## Finding the biaxial strain in the (001) plane that gives Ga3Sb2As (I-4m2) a wanted mean nearest-neighbour distance

We want the mean nearest-neighbour distance of Ga3Sb2As (I-4m2) to be 2.5798 Å, within 0.0030 Å, and vary the biaxial strain in the (001) plane to get there. The calculations use PBEsol in VASP. The calculations are limited to -3, -1.5, 0, +1.5 and +3 %, and no other settings are possible.

Run 1 is at 0 %. It gives 2.5652 Å. The value so far is too low. Since stretching a crystal usually moves its atoms apart, the next setting should lie on the side that corrects this, so the next run uses +3 %. It gives 2.5947 Å. Drawing a straight line through the last two points puts the target near +1.5 %. We run at +1.5 %, the closest setting, and get 2.5798 Å. With this, the target 2.5798 Å is met within the tolerance. The search is complete.